Which of these 15 crystals that contain strontium has a formation energy of -0.760 eV/atom, within 0.100 eV/atom? The formation energy is calculated for one candidate at a time with PBEsol in VASP. From earlier calculations, we already know the volume per atom of every candidate. The table lists them.

| candidate | volume per atom (Å³) |
|---|---|
| SrAlS2F (P4/mmm) | 17.5 |
| Sr3HfTiO7 (I4mm) | 13.7 |
| BaSrMgO3 (Imm2) | 16.3 |
| SrTaSe2 (P-6m2) | 25.6 |
| SrLi2TaNbO7 (I4mm) | 11.7 |
| BaSr3 (Fm-3m) | 53.0 |
| SrCaTa2O6 (I-42m) | 12.6 |
| Sr2ScNbO6 (P4/mmm) | 13.2 |
| BaSrHgAs2 (P3m1) | 30.0 |
| Sr6GeCO2 (Imm2) | 23.5 |
| Sr2NbSbO6 (I4/m) | 14.1 |
| Sr2Cu2SeSF2 (P4mm) | 17.0 |
| SrFe2As2 (I4/mmm) | 17.4 |
| Sr2TaBiO6 (C2/m) | 14.7 |
| SrNbO3 (R-3c) | 12.9 |

We can use a trend seen before in crystals that contain strontium: a larger volume per atom mostly comes with a higher formation energy. It points to the next candidate. First up is Sr3HfTiO7, with a formation energy of -3.286 eV/atom. That is too low, so next is a crystal with a larger volume per atom. This is BaSrHgAs2, at 30.0 Å³, and it gives -0.797 eV/atom. With -0.797 eV/atom, BaSrHgAs2 is close enough to -0.760 eV/atom. The search took two runs.